Here is how I searched the 8 sheets that contain selenium for one with an ionisation energy of 4.924 eV, to within 0.030 eV. Each ionisation energy was calculated separately with PBEsol+D3(BJ) in SIESTA. Earlier calculations give the mean nearest-neighbour distance for every candidate, and I have collected these in the following table.

```
candidate,form,mean nearest-neighbour distance (Å)
GaSe,"turned 180°, Se over a hollow",2.45
SiGeSn2Se2S6,single layer,2.43
SiGeSn2Se4S4,single layer,2.46
SiGeSn2Se8,single layer,2.56
Bi2Se3,3 layers,2.90
BiSbTe2Se,2 layers,2.99
SnSe2,single layer,2.72
SiGeSn2Se6S2,single layer,2.50
```

In earlier results for sheets that contain selenium, the ones with a larger mean nearest-neighbour distance mostly have a lower ionisation energy, so I picked candidates with that in mind.

The search began with Bi2Se3, at 5.523 eV. Since the result was above the target, I moved to BiSbTe2Se, with a larger mean nearest-neighbour distance of 2.99 Å, and got 4.907 eV. That makes this crystal the one being looked for, and the search stops here.